## Matching a wanted formation energy within crystals that contain titanium

Among 16 crystals that contain titanium, we look for one with a formation energy of -3.26 eV/atom, within 0.10 eV/atom. Each candidate is calculated in turn with WC in SIESTA. For each candidate, the mean nearest-neighbour distance is already known from previous calculations:

```
candidate,mean nearest-neighbour distance (Å)
Ba2HfTiO6 (Amm2),2.1262
ZrTiGe2O6 (I4mm),1.9602
TiNbSi4 (P2_1/m),2.5060
La3TiBi2O9 (Cmmm),2.1612
Zr2TiPb3O9 (Pm),2.0820
Zr2HfTiS8 (C222),2.4597
TiSiN2O (Cc),1.7188
Zr2HfTiSO7 (C2),2.0358
TiNbN2 (Imma),2.1366
TiO2 (P4_2/nmc),1.8959
TiO2 (P6_222),1.8094
Ba3Ti2PbO9 (Cmmm),2.1449
HfTi3Si4 (Pmmm),2.6288
ZrTiO4 (Cmmm),1.9861
TiO (NiAs type),2.1325
Ti2Ni (antifluorite),2.5002
```

Previous work on crystals that contain titanium shows that their mean nearest-neighbour distances and formation energies mostly increase together, which guides the selection. First comes Zr2TiPb3O9, whose formation energy is -2.57 eV/atom. The last value is too high. A smaller mean nearest-neighbour distance points to TiO2 (P4_2/nmc), at 1.8959 Å, which gives -3.24 eV/atom. The search stops here, since this crystal meets the requirement. It took two runs.